For YGaInN3 (C2/m), the aim is a lattice parameter b of 3.280 Å, within 0.003 Å, and the pressure needed for it is sought through calculations with MACE-MPA-0 in MACE 0.3.16. Runs could be performed at 0, 3, 6 and 12 GPa and at no other settings.

To begin with, a run at 6 GPa gives 3.307 Å.

The value so far was too high. Since pressure usually shortens the lattice parameters, the next run moved to 12 GPa, which gave 3.279 Å. The result falls within the tolerance, which concluded the search.